**Notes on biaxial strain in the (110) plane and the target minimum direct gap of La2Ti2O7 (Fd-3m)**

The minimum direct gap of La2Ti2O7 (Fd-3m) should come to 2.88 eV (tolerance 0.01 eV). The biaxial strain in the (110) plane is varied, and each setting is calculated with PBEsol in GPAW. The available settings are 0, +1, +2 and +3 %, and no others can be run.

First run at +2 %: 2.76 eV. Since the value is too low and the trend is unknown, a test run follows at 0 %: 2.88 eV. Done after two runs. The setting 0 % gives 2.88 eV.